For ZrSnSe2S2 (Cm), the aim is to locate the biaxial strain in the (100) plane at which the density equals 4.919 g/cm³ within 0.010 g/cm³. The runs below were done with r2SCAN+D3(BJ) in VASP 6.6.1. Calculations for this entry are available only at -2.4, -1.2, 0, +1.2 and +2.4 %.

Starting at 0 %, the calculation gives 4.837 g/cm³. Given that stretching a crystal usually lowers its density, a result that is too low calls for a move toward -2.4 %. The run there gives 4.999 g/cm³. A linear estimate from the last two results puts the target near -1.2 %, so the next run is at -1.2 %, the closest setting available, and gives 4.914 g/cm³. This result lies within the tolerance, and the search ends.

Below, the same runs are set out one per row, following the order in which they were made.

\begin{tabular}{lr}
\hline
strain (\%) & density (g/cm³) \\
\hline
0 & 4.837 \\
-2.4 & 4.999 \\
-1.2 & 4.914 \\
\hline
\end{tabular}